### Adjustment of biaxial strain in the (100) plane to meet a volume per atom specification for ZrHf3S8 (C2/m)

The task is to locate the biaxial strain in the (100) plane at which ZrHf3S8 (C2/m) reaches a volume per atom of 21.549 Å³, with a tolerance of 0.080 Å³. Calculations were done with PET-OMat-S+D3(BJ) in UPET. Only the following settings can be checked: -1.5, 0, +1.5 and +3 %.

A first calculation at -1.5 % returns 21.045 Å³.

Current result: too low. It is known that stretching a crystal usually gives it more volume. That points to 0 %, which gives 21.575 Å³.

The result meets the target (21.549 Å³) within tolerance. Search complete.